Using Quantum ESPRESSO and RPBE, we search for the biaxial strain in the (100) plane at which ZrO2 (P4_2/nmc) reaches a minimum direct gap of 4.024 eV within 0.010 eV. These values were computed on structures relaxed beforehand with PBE. Calculations are available only at the following settings: -4.5, -3, -1.5 and 0 %.

We begin at 0 % and obtain 4.178 eV. Our first choice was an extreme setting, and it produced a value that is too high. Only one side of the range is left to search. Running -3 % gives 4.022 eV. Here the result meets the target within the tolerance, and the search is complete after two runs.